The question is which thickness of a hydrogen-capped film with (110) faces gives Si2Sn (Imma) a minimum direct gap of 2.98 eV, with a tolerance of 0.07 eV. PBE calculations in GPAW settle it. Only the settings 3.9, 5.8, 7.7 and 9.7 Å are available for calculation, and no values in between can be run.

At 7.7 Å, the first calculation gives 1.94 eV. That lies below the target. To find the direction, a second run is made at 5.8 Å, and it gives 2.61 eV. The step helped but fell short. Further on, at 3.9 Å, the result is 3.00 eV. Since the result is within the tolerance, the search ends.